We seek the biaxial strain in the (100) plane at which TlCu2Se2 (I4/mmm) attains an in-plane stress of -1.8 GPa, within 0.2 GPa, using PBEsol calculations in GPAW 26.7.0. Calculations are, however, available only at -2.4, -1.2, +1.2 and +2.4 %, so the answer must be drawn from these settings alone.

We begin at +1.2 %, which gives 0.9 GPa.

Because more stretching needs more tensile stress, a value that is too high indicates which side of the range to explore. The next run, at -1.2 %, yields -0.9 GPa.

Drawing a straight line through the two most recent results, one expects the target at roughly -2.4 %. At -2.4 %, the nearest available setting, the value is -1.8 GPa.

With the target met to within the tolerance, nothing further is required.

For reference, every run is gathered in the following table, arranged in the order in which it was made.

<table>
<tr><th>strain (%)</th><th>in-plane stress (GPa)</th></tr>
<tr><td>1.2</td><td>0.9</td></tr>
<tr><td>-1.2</td><td>-0.9</td></tr>
<tr><td>-2.4</td><td>-1.8</td></tr>
</table>